## Locating the pressure at which Co11Rh (Pmm2) attains a required density of states near the Fermi level

This section describes a search for the pressure at which the calculated density of states near the Fermi level of Co11Rh (Pmm2) equals 1.386 states/eV per atom within 0.007 states/eV per atom. All runs used LDA as implemented in FLEUR MaX-R8.1. The atomic positions and cell parameters used were those obtained from a previous PBEsol relaxation. Runs are available at 0, 5, 10, 15 and 20 GPa and at no other settings.

The first run, at 15 GPa, gives 1.356 states/eV per atom. The value falls short of the target. To establish the direction of change, we ran a second calculation at 5 GPa, which yields 1.285 states/eV per atom. The last two values, joined by a straight line, point to about 19.2 GPa. Since 20 GPa is the closest available setting, it was used next and gives 1.389 states/eV per atom. This meets the target within the tolerance, and the search is therefore complete.